We look for the biaxial strain in its plane at which WS2 (single layer) has a band gap of 1.029 eV. A deviation of up to 0.050 eV is accepted. Each run is a GFN1-xTB calculation with tblite. Only the settings 0, +1.2, +2.4 and +4.8 % are available for runs.

At 0 %, the first calculation gives 2.159 eV. Run one sat at the edge of the available settings. The value it gave was too high. So the search can only move one way from here. Next up is +2.4 %, which gives 1.585 eV. A straight line through the last two points hits the target near +4.7 %. Running at +4.8 %, the closest setting, gives 1.060 eV. We have our setting. +4.8 % yields 1.060 eV, within range of 1.029 eV, after three runs.